The task is to find the pressure that gives Ru (hcp) a change in volume per atom of -3.264 %. The result may differ from the target by 0.200 %. Each run uses GFN1-xTB in tblite. Runs can be carried out at 4, 8, 12 and 16 GPa and at no other settings.

The search starts at 12 GPa. The result is -4.723 %.
The value so far is too low. The direction of change is not yet known. A run at 4 GPa is made to find it. It gives -1.751 %.
The last two runs define a straight line. That line meets the target at about 8.1 GPa. The next run is at the nearest available setting, 8 GPa, and gives -3.323 %.
The result falls inside the tolerance. The search is complete.